We look for the share of Mo replaced by Ta at which Mo (bcc) has a volume per atom of 15.835 Å³, within 0.100 Å³, using PBEsol in VASP 6.6.1. Keep in mind that runs can be done only at 0, 25, 50, 75 and 100 %.

The first run, at 100 %, gives 17.679 Å³. An extreme setting was used first, and the result was too high. The remaining candidates all lie on one side of it. Next is 75 %, with a result of 16.975 Å³. A linear estimate from the last two runs puts the target near 35 %. We run at 25 %, the closest setting available, and get 15.821 Å³. This result is close enough to 15.835 Å³, so we stop here.